Which biaxial strain in the (001) plane brings the maximum zone-centre phonon frequency without LO shift of BPO4 (I-4) to 1095.4 cm⁻¹, give or take 0.6 cm⁻¹? The calculations below, done with PBEsol in VASP, settle it. Settings other than -1.6, -0.8, 0, +0.8 and +1.6 % could not be run, so only those values are covered.

The first run, at -1.6 %, gives 1092.7 cm⁻¹. With the first run at the end of the range already too low, the search could only move one way. Running 0 % gave 1098.4 cm⁻¹.

Based on a straight line through the previous two runs, about -0.84 % should do it. Running at -0.8 %, the nearest option, gives 1095.6 cm⁻¹. Close enough: the result is within tolerance, and three runs were needed in total.